Which biaxial strain in the (0001) plane brings the minimum direct gap of AlGa2As3 (P3m1) to 0.87 eV, within 0.01 eV? Calculations with PBE, done in ABINIT, settle this. The crystal structures were relaxed beforehand with PBEsol, a different method. Calculations can be done at -2.25, -1.5, -0.75 and 0 % and at no other setting.

Run 1 is at -2.25 %. It gives 0.90 eV. The first run used a setting at one end of the range. Its value was too high. Only settings on one side remain. The next run uses -0.75 %. It gives 0.81 eV.

From the last two runs, a straight line puts the target at about -1.75 %. At -1.5 %, the closest setting, the run gives 0.86 eV. This is within the tolerance. The search ends.